Out of 8 crystals of space group I-4m2 that contain nitrogen, we want the one with a volume per atom of 9.48 Å³ within 0.70 Å³. The volume per atom comes from LAK calculations in VASP, done candidate by candidate.

Below is the mean atomic mass of each candidate, known before the search starts.

\begin{tabular}{lr}
\hline
candidate & mean atomic mass (u) \\
\hline
Al5As2N3 & 33 \\
Y2ScInN4 & 49 \\
Lu2ScInN4 & 71 \\
Ga3B2N5 & 30 \\
Ga2InB2N5 & 35 \\
Ga4InN5 & 46 \\
AlIn2Sb2N & 86 \\
In5Sb3N2 & 97 \\
\hline
\end{tabular}

Earlier results tell us that for crystals of space group I-4m2 that contain nitrogen, the volume per atom is mostly larger when the mean atomic mass is higher. That guides the choice here.

Our first calculation is for Al5As2N3: 14.65 Å³. The result is above the target. We move to a lower mean atomic mass and pick Ga3B2N5 (30 u), which gives 9.23 Å³. The result lies within the tolerance, so this crystal is the one we wanted.